## Which of the crystals of three elements has the effective hole mass we want

Finding which of the 12 crystals of three elements has an effective hole mass of 0.911 mₑ, within 0.050 mₑ, meant calculating the candidates one after the other, which I did with PBEsol in GPAW 26.7.0. From earlier calculations, the band gap of each candidate is already known, as the table below shows.

```
candidate       band gap (eV)
FeTeS (Pmn2_1)           0.33
Si10Ge5Sn (P1)           0.36
InBN2 (P3m1)             0.82
Al8As7P (P3m1)           1.60
PbZrO3 (P4mm)            2.08
VAlO4 (I4_1/a)           1.83
K4HF3 (P4/mmm)           3.59
Zn6Te5Se (C2)            1.13
RbInS2 (I-42d)           1.85
YAlO3 (R-3c)             5.01
TiRuO3 (R3c)             0.32
Li3SbS3 (R-3)            2.00
```

Earlier results for crystals of three elements show that those with a larger band gap mostly have a larger effective hole mass, and I used this to guide the choice.

For InBN2, the first one I calculated, the result was 0.388 mₑ. This was too low, which called for a larger band gap. I chose PbZrO3 at 2.08 eV, and the result was 0.550 mₑ. The last two results, joined by a straight line, point to a band gap of about 4.89 eV. Among the remaining crystals YAlO3 is closest, with 5.01 eV, and it gave 0.924 mₑ. That matches 0.911 mₑ, so this crystal is the one the search was after.